Which of 14 films that contain aluminium has an ionisation energy of 6.329 eV, within 0.070 eV, is settled here by calculating the candidates one after another with HSE06@PBE in GPAW. Relaxed structures were taken from a prior step with LDA. Earlier calculations give the band gap of each candidate, as listed below.

```
candidate         crystal structure                     film  band gap (eV)
TaAlO4(100)                   I-4m2                    7.6 Å            5.1
AlAs(10-10)                       –  14 Å, As at the surface            2.1
Ga3AlN4(010)                     Cm                    7.9 Å            3.3
AlGaInAs3(11-20)               P3m1                    6.1 Å            0.9
Al2Ga3P5(010)                    Cm                    3.8 Å            2.8
Al4As3P(10-10)                    –   14 Å, P at the surface            2.3
GaAl3As4(010)                    Cm                    4.0 Å            2.7
AlN(110)                zinc blende                   18.5 Å            4.2
GaAlAs2(010)                     Cm                    4.0 Å            2.6
AlGa2Sb3(11-20)                P3m1                    8.6 Å            1.1
InAlSb2(11-20)                  R3m                   11.1 Å            1.0
Al2GaP3(11-20)                 P3m1                    3.8 Å            2.9
AlP(10-10)                 wurtzite                   13.3 Å            2.5
Al2AsP(11-20)                  P3m1                    3.9 Å            2.9
```

The choice of the next candidate draws on earlier results for films that contain aluminium: there, a larger band gap mostly accompanies a higher ionisation energy.

A first calculation for AlGaInAs3(11-20) yields 5.472 eV. With the value too low, AlAs(10-10) follows, having a larger band gap of 2.1 eV. It gives 5.724 eV. According to a linear estimate from the last two results, the target lies at a band gap of about 5.0 eV. Among those left, TaAlO4(100) is nearest (5.1 eV) and gives 8.164 eV. Drawing a straight line through the last two results places the target near a band gap of 2.8 eV. The closest remaining candidate is Al2Ga3P5(010), with 2.8 eV, which yields 6.228 eV. Next comes Al2GaP3(11-20), chosen for its larger band gap of 2.9 eV because the last result was too low, and it yields 6.360 eV. With this result inside the tolerance, the search among crystals ends after five runs.